### Search among crystals of two elements by formation energy

Among 10 crystals of two elements, the aim is a formation energy of −3.09 eV/atom within 0.10 eV/atom. Candidates are calculated one after another with SevenNet-0+D3(BJ) in SevenNet 0.13.0. Known values of volume per atom, from earlier calculations, are collected in the table below for all candidates.

```
candidate  structure  volume per atom (Å³)
CdI2          P6_3mc                  35.6
BaO2          I4/mmm                  17.0
MgBr2      CdI2 type                  26.8
Sb2O3           Pccn                  16.2
BiBr3           C2/m                  34.7
ZrO2          P2_1/c                  11.9
HfO2        P4_2/nmc                  11.0
Sb2Te3          C2/m                  30.6
LiBr        wurtzite                  24.4
ZrCl4           P2/c                  26.9
```

Since earlier results for crystals of two elements show a higher formation energy mostly where the volume per atom is larger, the candidates are chosen with this in mind.

1. Starting with CdI2, the calculation gives −0.90 eV/atom.
2. Too high. Moving to a smaller volume per atom, the next choice is Sb2O3 (16.2 Å³), which yields −1.42 eV/atom.
3. Since the result is too high, the next candidate has a smaller volume per atom. HfO2, with 11.0 Å³, gives −3.61 eV/atom.
4. The last two results, joined by a straight line, point to a volume per atom of about 12.2 Å³. Taking ZrO2 (11.9 Å³), the closest remaining, gives −3.44 eV/atom.

Search outcome: the results so far and the rule guiding the search indicate that the wanted crystal should have a volume per atom between 11.9 Å³ and 16.2 Å³. None of the untried candidates falls in that range. The closest value found was that of ZrO2, at −3.44 eV/atom, after four runs.